We have 8 crystals that contain thorium, and we want the one whose density of states near the Fermi level comes to 0.91 states/eV per atom, give or take 0.03 states/eV per atom. Each candidate gets its own r2SCAN+D3(BJ)-ATM calculation in the unnamed code.

From earlier calculations, we already know the volume per atom of each candidate:

```json
[
  {"candidate": "Th2Ag", "structure": "I4/mcm", "volume per atom (Å³)": 27.651},
  {"candidate": "ThLuAl6", "structure": "P-6m2", "volume per atom (Å³)": 19.761},
  {"candidate": "ThP", "structure": "CsCl type", "volume per atom (Å³)": 22.243},
  {"candidate": "ThCu2Si2", "structure": "I4/mmm", "volume per atom (Å³)": 16.353},
  {"candidate": "ThSb", "structure": "CsCl type", "volume per atom (Å³)": 28.484},
  {"candidate": "ThBi", "structure": "CsCl type", "volume per atom (Å³)": 30.161},
  {"candidate": "ThAs", "structure": "CsCl type", "volume per atom (Å³)": 24.027},
  {"candidate": "ThGaSi", "structure": "I-4m2", "volume per atom (Å³)": 21.162}
]
```

We can use a trend from earlier results: among crystals that contain thorium, the volume per atom and the density of states near the Fermi level mostly rise together. So when the density of states near the Fermi level should be higher, we pick a candidate whose volume per atom is larger. Our first choice is ThLuAl6, and we get 0.21 states/eV per atom. With the value below the target, ThBi is tried next for its larger volume per atom of 30.161 Å³. The result is 0.99 states/eV per atom. A straight line through the last two results puts the target at a volume per atom of about 29.094 Å³. Of the crystals left, ThSb comes closest with 28.484 Å³, and it gives 0.91 states/eV per atom. This result is close enough to 0.91 states/eV per atom, which makes it the crystal we were after.